Which of 11 crystals of space group R-3m has an elastic constant C11 of 186.90 GPa, within 10.00 GPa? The elastic constant C11 is calculated with CHGNet 0.3.0 in the chgnet package, one candidate at a time. For each candidate, the volume per atom from earlier calculations is:

| candidate | volume per atom (Å³) |
|---|---|
| Ni3Cu2SbO8 | 10.871 |
| Y2C | 23.709 |
| Li4Co3RuO8 | 8.613 |
| GaSb | 30.160 |
| HfVO4 | 10.059 |
| GaP | 20.996 |
| Co3CuPd4O8 | 10.941 |
| Lu2C | 21.179 |
| HfGeO4 | 10.201 |
| TiTaO4 | 10.018 |
| RbKPt2O3 | 30.047 |

Within crystals of space group R-3m, earlier results show volume per atom and elastic constant C11 mostly moving in opposite directions, a larger volume per atom with a lower elastic constant C11. This guides the search. GaSb is calculated first and gives 56.35 GPa. The result lies below the target, so GaP is tried next, as its volume per atom is smaller (20.996 Å³). It gives 87.34 GPa. The value falls short of the target, so the next candidate has a smaller volume per atom. Co3CuPd4O8, at 10.941 Å³, gives 185.37 GPa. This is within the tolerance, and the search stops at this crystal after three runs.